## Which of the crystals that contain scandium reaches the wanted maximum zone-centre phonon frequency without LO shift

Task: among 11 crystals that contain scandium, find one whose maximum zone-centre phonon frequency without LO shift is 708.95 cm⁻¹, within 20.00 cm⁻¹. The maximum zone-centre phonon frequency without LO shift comes from PET-MAD-S 1.6 calculations in UPET 0.3.1, done one at a time. The candidates and their known mean atomic masses are as follows.

```
candidate         structure  mean atomic mass (u)
Sc3Al2InN6             Amm2                 32.31
Sc3GaN4                  Pm                 32.58
Y3ScGa4In4N12          P3m1                 50.75
LiSc2Ga2             P4/mbm                 47.26
ScAg              CsCl type                 76.41
ScAuPb2             Heusler                164.08
Y2Sc5GaN8            P4/mmm                 36.52
ScTlGe         half-Heusler                107.32
ScIrAs                P-62m                104.03
YSc2InN4               P2/m                 43.71
Sc2Sn2Te4Se              Cm                101.86
```

For crystals that contain scandium, earlier results show that the maximum zone-centre phonon frequency without LO shift is mostly lower where the mean atomic mass is higher. This helps in choosing which candidate to try.

The first candidate is Sc3Al2InN6. Its maximum zone-centre phonon frequency without LO shift comes out as 811.38 cm⁻¹.

The result is above the target. A crystal with a higher mean atomic mass is next, LiSc2Ga2 at 47.26 u, and it gives 389.83 cm⁻¹.

The last two results, on a straight line, point to a mean atomic mass of about 35.94 u. Among those left, Y2Sc5GaN8 is closest with 36.52 u. Its result is 642.12 cm⁻¹.

A straight line through the last two results puts the target at a mean atomic mass of about 33.68 u. Of the remaining candidates, Sc3GaN4 comes nearest, with 32.58 u, and gives 656.93 cm⁻¹.

Given the rule of the search and the results of four runs, the wanted mean atomic mass should be between 32.31 u and 32.58 u. No candidate that has not yet been tried has a value in that span, so the search ends without a match. The best result was 656.93 cm⁻¹, for Sc3GaN4.